### Finding a target effective hole mass among crystals that contain aluminium

Using PBEsol in GPAW, we calculate the effective hole mass of 10 crystals that contain aluminium one by one until a value of 0.06 mₑ, within 0.01 mₑ, is found.

For each candidate, the minimum direct gap is already known from earlier calculations, and we list it below.

```
candidate           minimum direct gap (eV)
AlGa2SbAs2 (Cm)                       0.552
Al3In2AsP4 (Imm2)                     1.383
Al4AsP3 (I-42m)                       1.395
AlIn5P6 (P-4m2)                       0.885
NbAlSn2O6 (Amm2)                      1.449
Al2In4As3P3 (Pmm2)                    0.655
Al4GaAs5 (I-4)                        1.585
AlGa4As5 (Cm)                         0.669
Al3Sb2As (I-4m2)                      0.913
AlGa3Sb4 (P-43m)                      0.337
```

For crystals that contain aluminium, earlier results indicate that the effective hole mass is mostly larger where the minimum direct gap is larger. The choice of candidates follows this trend. We begin with NbAlSn2O6, whose effective hole mass comes out at 0.48 mₑ. This is too high, so the next candidate should have a smaller minimum direct gap. We take AlGa3Sb4, with a minimum direct gap of 0.337 eV, and obtain 0.06 mₑ. Since the result falls within the tolerance, the search ends with this crystal.